This search targets a maximum zone-centre phonon frequency without LO shift of 790.7 cm⁻¹, within 0.6 cm⁻¹, for SiC (zinc blende), varying the biaxial strain in the (110) plane. All runs use r2SCAN in the unnamed plane-wave code. Runs can be performed at 0, +0.5, +1 and +1.5 %, and at no other setting.

The first run, at 0 %, gives 798.4 cm⁻¹.

The first run used the extreme setting at one end of the available range, and its value was already too high. Only settings on one side of it could therefore bring the value down, and the next run used +0.5 %, which gave 794.6 cm⁻¹.

Linear estimation from the last two runs places the target near +1.01 %. The closest available setting, +1 %, gives 790.8 cm⁻¹.

This meets the target within the tolerance. In total, three runs were needed.